Among 14 films with (110) faces, one with a surface energy of 0.720 J/m² within 0.050 J/m² is sought. PET-OMat-S+D3(BJ) calculations in UPET treat one candidate at a time. Earlier calculations provide the mean nearest-neighbour distance for all candidates, as shown here.

```
candidate        crystal structure    film  mean nearest-neighbour distance (Å)
InCuSe2(110)                 I-42d   6.2 Å                                 2.42
Hf2InPt2Sb(110)              I-42d   4.5 Å                                 2.65
RbCl(110)                CsCl type   8.2 Å                                 3.39
CdSiBi2(110)                 I-42d   9.2 Å                                 2.73
Sc4InN5(110)                I4/mmm   9.1 Å                                 2.20
HgS(110)               zinc blende   6.2 Å                                 2.52
MgSnAs2(110)                 I-42d   6.5 Å                                 2.60
In4Se3(110)                   Pnnm   9.3 Å                                 2.74
AlCuTe2(110)                 I-42d   8.5 Å                                 2.55
ZrHfO4(110)                 I4_1/a   7.1 Å                                 2.02
CdTe(110)              zinc blende   4.7 Å                                 2.77
TiO2(110)                     C2/m  10.7 Å                                 1.83
HgSe(110)              zinc blende  15.5 Å                                 2.64
Ag4WO4(110)                 I4/mmm   9.9 Å                                 2.10
```

Earlier results for films with (110) faces show that those with a larger mean nearest-neighbour distance mostly have a lower surface energy. This trend guides the choice of candidates, and it applies only to films with (110) faces. Sc4InN5(110) comes first and gives 1.521 J/m². This is too high, so a crystal with a larger mean nearest-neighbour distance is next: CdTe(110), with 2.77 Å. It gives 0.318 J/m². Linear estimate: a mean nearest-neighbour distance of about 2.58 Å. The nearest remaining candidate, MgSnAs2(110) (2.60 Å), gives 0.754 J/m². This matches the target of 0.720 J/m² within the tolerance, so the crystal is the one looked for.